This section searches for the biaxial strain in the (0001) plane that brings the effective hole mass of W2Mo2SeS7 (P3m1) to 0.935 mₑ, within 0.010 mₑ. All runs use LDA in GPAW 26.7.0. We first relax all structures with PBE+D3(BJ) and then carry out the calculations on them. We can only run the calculations at -2, -1, 0 and +1 %.

At 0 %, our first run yields 0.858 mₑ.
We are below the target but cannot yet tell which way to go, so we run at −1 % as well. This gives 0.937 mₑ.
This meets the target of 0.935 mₑ within the tolerance, and the search finishes after two runs.